For 10 crystals of the WC type, the volume per atom is calculated with PBE in the unnamed plane-wave code, candidate by candidate, until one reaches 13.0 Å³ within 0.6 Å³. Already known for every candidate is the mean atomic mass, listed here:

| candidate | mean atomic mass (u) |
|---|---|
| GaN | 41.9 |
| CuSi | 45.8 |
| MoGe | 84.3 |
| CsPt | 164.0 |
| CuMo | 79.7 |
| AlNi | 42.8 |
| PbS | 119.6 |
| OsCl | 112.8 |
| PtGe | 133.9 |
| RbTi | 66.7 |

In crystals of the WC type, the volume per atom is mostly larger when the mean atomic mass is higher, as earlier results show. The search uses this trend to pick candidates. The first run, for MoGe, yields a volume per atom of 16.1 Å³. The result lies above the target. Next is RbTi, whose mean atomic mass of 66.7 u is lower, and the calculation gives 30.2 Å³. The rule of thumb fails for RbTi, whose result is further from the target. Other factors besides mean atomic mass play a part, and the search continues. With the value too high, GaN follows, with a lower mean atomic mass of 41.9 u. It yields 10.3 Å³. The linear estimate from the last two results is a mean atomic mass of about 45.3 u. The closest remaining candidate is CuSi, with 45.8 u. It gives 13.2 Å³. With this value inside the tolerance, the crystal is the one sought, and the workflow finishes after four runs.